### Which pressure gives Al2In2Sb3As (Imm2) the wanted density

The question is at which pressure the density of Al2In2Sb3As (Imm2) reaches 6.15 g/cm³, within 0.01 g/cm³. I answered it with PBEsol calculations in SIESTA 5.4.2. Settings other than 0, 0.5, 1 and 2 GPa cannot be run.

The first setting is 0 GPa. The result is 6.10 g/cm³.

The value so far is too low. Since pressure raises the density, the next run was 1 GPa, which gave 6.20 g/cm³.

The linear estimate from the last two runs is about 0.50 GPa. The closest setting available is 0.5 GPa, giving 6.15 g/cm³.

This lies within the tolerance of the target, which ends the search.